Here we search for one setting. What thickness of a film with (100) faces brings the density of states near the Fermi level of MnAlGe (P4/nmm) to 0.83 states/eV per atom? We accept any result within 0.01 states/eV per atom. The runs use VASP 6.6.1 with optB86b-vdW. A note on structures. These were relaxed with PBEsol before the calculations here. The available settings are 3.8, 5.8, 7.7 and 9.6 Å. No values in between can be computed here.

Run one, at 9.6 Å, gives 0.57 states/eV per atom. We started at the extreme setting. The value was too low. So we can only move in one direction, and 5.8 Å comes next. It gives 0.76 states/eV per atom. The value improved but has not reached the target. We push on to 3.8 Å. This gives 0.82 states/eV per atom. The result lies within the tolerance. The search is over after three runs.